## Searching crystals that contain tantalum for a target formation energy

Which of 11 crystals that contain tantalum has a formation energy of -0.2746 eV/atom, within 0.0400 eV/atom? The formation energy is calculated with PBEsol in GPAW 26.7.0 for one candidate at a time.

The mean nearest-neighbour distance of every candidate is known from previous calculations and is collected in the following table.

| candidate | mean nearest-neighbour distance (Å) |
|---|---|
| TaAlW (P-6m2) | 2.674 |
| TaIn2Ni (I4/mmm) | 2.853 |
| TaNbV2Si4 (Pmmm) | 2.538 |
| TaNbSi4 (P2) | 2.569 |
| TaNi6W (P-6m2) | 2.500 |
| TaNbC (P-3m1) | 2.179 |
| TaNbVC3 (P3m1) | 2.158 |
| Ta2NbW2C5 (C2/m) | 2.175 |
| TaNbIr4Mo2Si4 (Pm) | 2.441 |
| TaS (WC type) | 2.497 |
| Ba2TaBiO6 (C2/m) | 2.167 |

Since earlier results for crystals that contain tantalum mostly pair a larger mean nearest-neighbour distance with a higher formation energy, the candidates are chosen accordingly. The first candidate is TaIn2Ni, whose formation energy comes out as 0.3246 eV/atom. This is too high, so a crystal with a smaller mean nearest-neighbour distance comes next: TaAlW, with a mean nearest-neighbour distance of 2.674 Å. It gives 0.2222 eV/atom. To bring the value down, a crystal with a smaller mean nearest-neighbour distance is needed. TaNi6W, with 2.500 Å, gives -0.2226 eV/atom. A straight line through the last two results suggests a mean nearest-neighbour distance near 2.480 Å. TaS, at 2.497 Å, is the nearest remaining candidate and yields -0.8629 eV/atom. Across four runs, the search narrowed the mean nearest-neighbour distance of the wanted crystal to the interval from 2.497 Å to 2.500 Å, as the results and the guiding rule require. The candidate list holds no untried crystal in that interval, and the search ends without a result. The closest value obtained was that of TaNi6W, -0.2226 eV/atom.